# The band gap of Al3GaIn2As6 (Cm) as a function of biaxial strain in the (010) plane

For Al3GaIn2As6 (Cm), the biaxial strain in the (010) plane is sought at which the band gap comes to 0.171 eV, with a tolerance of 0.020 eV. Each run uses PBE as implemented in VASP. The available runs are restricted to the settings -1, 0, +1 and +2 %.

The search starts at -1 %, where the result is 0.632 eV. Because the initial run was made at the extreme setting and its value was too high, the search could continue in one direction only. At +1 % the value is 0.341 eV. Drawing a straight line through the two most recent results gives about +2.2 % for the target. The run at +2 %, the nearest available setting, gives 0.179 eV. With this result the target of 0.171 eV is met within the tolerance, and the search ends.